Identifying one of the crystals that contain zinc with a specified band gap

The task is to find which of 11 crystals that contain zinc has a band gap of 2.394 eV, within 0.070 eV. The band gap is calculated for one candidate at a time with WC in FLEUR. Structural relaxation was carried out separately, with PBEsol, before the present calculations. The mean atomic mass of each candidate, known beforehand, is given in the table below.

| candidate | mean atomic mass (u) |
|---|---|
| Ti4ZnAu (C2/m) | 75.64 |
| CaZnO2 (Pmmn) | 34.36 |
| Ba2ZnTeO6 (Fm-3m) | 56.36 |
| V4Zn5 (I4/mmm) | 58.96 |
| MgZnSe2 (R3m) | 61.91 |
| ZnCdTe2 (P3m1) | 108.25 |
| ZnCdGe2P4 (I-4) | 55.87 |
| PrLuZnAg (P4mm) | 122.28 |
| ZnCuO2 (P-4m2) | 40.23 |
| Zn3CdS4 (Pm) | 54.60 |
| HfTi3ZnAu (Cm) | 97.41 |

In earlier work on crystals that contain zinc, crystals with a higher mean atomic mass have mostly shown a smaller band gap. The next candidate is chosen with this in mind. The first calculation, for ZnCdGe2P4, yielded 0.961 eV. Too low. Following the rule of thumb, CaZnO2 was chosen next for its lower mean atomic mass of 34.36 u, and it gave 2.429 eV. The result matches the target of 2.394 eV, so this is the crystal that was looked for. The search took two runs.